Finding the strain along [001] under uniaxial stress that gives CrPtO2 (C2/m) a chosen density

The aim is to find the strain along [001] under uniaxial stress at which CrPtO2 (C2/m) has a density of 9.927 g/cm³, within 0.009 g/cm³. The runs use SevenNet-l3i5 in SevenNet. Runs can be made at -3, -1.5, +1.5 and +3 % only.

At -3 %, the first result is 9.952 g/cm³.

The result so far was too high. Since stretching a crystal usually lowers its density, the next run used -1.5 %. It gave 9.908 g/cm³.

The results for -3 % and -1.5 % lie on either side of the target of 9.927 g/cm³. These two settings are neighbours, so no setting between them is available. Neither result is within the tolerance. The nearer one is -1.5 %, at 9.908 g/cm³. A straight line between them gives about -2.1 %.